Task: find which of 10 crystals with the rock-salt structure has a volume per atom of 12.45 Å³, within 0.80 Å³. The volume per atom is calculated for one candidate at a time with BLYP+D4 in GPAW 26.7.0.

The mean atomic mass is available for all candidates beforehand:

| candidate | mean atomic mass (u) |
|---|---|
| TiTe | 87.7 |
| SnAs | 96.8 |
| PbS | 119.6 |
| MnS | 43.5 |
| BaS | 84.7 |
| AgBr | 93.9 |
| InTe | 121.2 |
| SnSe | 98.8 |
| GaN | 41.9 |
| SrO | 51.8 |

In earlier results on crystals with the rock-salt structure, mean atomic masses and volumes per atom mostly rise together, a higher mean atomic mass going with a larger volume per atom. The search relies on this.

The search starts with GaN, whose volume per atom comes out as 9.51 Å³. Next, with a higher mean atomic mass: SrO (51.8 u), giving 17.49 Å³. The last two results give a linear estimate of about 45.5 u for the mean atomic mass, so MnS, at 43.5 u, is next. It gives 15.32 Å³. After three runs, the search stops with no crystal found. The results and the guiding rule place the required mean atomic mass between 41.9 u and 43.5 u. None of the remaining candidates lies there, and the nearest value obtained is 15.32 Å³, for MnS.